Searching over the biaxial strain in the (010) plane for a chosen in-plane stress of GaAlN2 (Pm)

Using PBEsol in VASP, I searched for the biaxial strain in the (010) plane at which GaAlN2 (Pm) has an in-plane stress of 9.33 GPa, within 0.90 GPa. The available runs are at -2.4, -1.2, +1.2 and +2.4 %, and computing at any other setting was not possible.

A first run at -2.4 % yields -9.38 GPa. So far the result is too low, and more stretching needs more tensile stress. That points to -1.2 %, and running it gave -4.73 GPa. A straight line through the last two runs reaches the target at about +2.4 %. The nearest available setting is +2.4 %, which gives 9.26 GPa. That is within tolerance of the target, so the search stops here.